The question is which strain along [010] under uniaxial stress gives SnPb4TeS4 (R3m) a density of 7.051 g/cm³, within 0.004 g/cm³. Runs at several settings with PET-OMat-S in UPET answer it. For reference, the available settings are 0, +1.5, +3 and +4.5 %, and no others.

The first run, at 0 %, gives 7.083 g/cm³.

So far the result is too high, and stretching a crystal usually lowers its density. The search therefore continues with +1.5 %, and the value becomes 7.054 g/cm³. This meets the target: at +1.5 %, the value is 7.054 g/cm³, after two runs in all.